We want to find the biaxial strain in the (100) plane at which the density of SrHfAl2O6 (Imm2) reaches 6.43 g/cm³, within 0.01 g/cm³. To answer this, we run PBE calculations in VASP 6.6.1. For this question, results are available only for 0, +1, +2 and +3 %.

Our starting point is 0 %. There the result is 6.52 g/cm³.

The result is too high. Physics helps with the next choice here: stretching a crystal usually lowers its density. Following this, we move to +1 %, which gives 6.43 g/cm³.

This meets the target: at +1 % the value is 6.43 g/cm³, against the target of 6.43 g/cm³. The search took two runs.